A crystal with a given shear modulus among crystals that contain nitrogen

The aim is to find, among 12 crystals that contain nitrogen, one with a shear modulus of 102.85 GPa ± 5.00 GPa. Candidates are calculated one by one with PET-MAD-S 1.6 in UPET. The formation energy of each candidate is known from earlier calculations:

```
candidate     structure  formation energy (eV/atom)
Sc5AlN6            P2/m                     -2.0533
Sc2InN3          I4/mmm                     -1.4441
Hf2Ge3SnN8           Pm                     -0.5253
Li7Ag2N3           R-3m                     -0.3026
Mg3GaN            Pm-3m                     -0.4857
AlGaBN3            P3m1                     -0.8959
In8SbAs4PN2          P1                     -0.1256
HfWN2               P-6                     -1.0670
TiAlN2              R3m                     -1.5127
YSc2GaN4           C2/m                     -1.5693
HfTa2Nb4N7           Cm                     -1.2820
AlIn5SbAs3N2         P1                     -0.1943
```

The choice is guided by earlier results for crystals that contain nitrogen. In these, the shear modulus is mostly lower where the formation energy is higher.

Mg3GaN is calculated first. The shear modulus is 49.20 GPa.

The value is below the target, so we pick a lower formation energy. HfWN2 has -1.0670 eV/atom and gives 159.62 GPa.

From a straight line through the last two points, the target lies near a formation energy of -0.7681 eV/atom. We take AlGaBN3, at -0.8959 eV/atom, and get 101.45 GPa.

This is the crystal sought. The search ends after three runs.